### Screening crystals that contain sulfur for a specified volume per atom

The question considered is which of 9 crystals that contain sulfur reaches a volume per atom of 26.7 Å³, with a tolerance of 0.4 Å³. The volume per atom is computed candidate by candidate, with HSE06 in the unnamed plane-wave code. The candidates and their known mean atomic mass are as follows.

| candidate | mean atomic mass (u) |
|---|---|
| Ca2Ti2S3O3 (Fmm2) | 32.0 |
| MgS (rock salt) | 28.2 |
| Pb2SeS (P4/mmm) | 131.4 |
| LuS (rock salt) | 103.5 |
| MgS (NiAs type) | 28.2 |
| ZnS (wurtzite) | 48.7 |
| Ca2Ti2SO5 (Fmm2) | 28.8 |
| TiPbS3 (P4mm) | 70.2 |
| HgS (rock salt) | 116.3 |

The search draws on a tendency seen in earlier results for crystals that contain sulfur, where those with a higher mean atomic mass mostly also have a larger volume per atom.

For Ca2Ti2S3O3, the first crystal calculated, the volume per atom is 16.0 Å³. Since the result is below target, Pb2SeS is chosen for its higher mean atomic mass of 131.4 u. It gives 28.0 Å³. A straight line through the last two results puts the target at a mean atomic mass of about 120.6 u. Of the remaining candidates, HgS comes nearest (116.3 u) and gives 20.9 Å³. The search closes here without a result. According to the results collected and the rule used to guide the search, a crystal meeting the aim would have a mean atomic mass from 116.3 u to 131.4 u, and no untried candidate lies in this range. The closest approach, 28.0 Å³, belongs to Pb2SeS.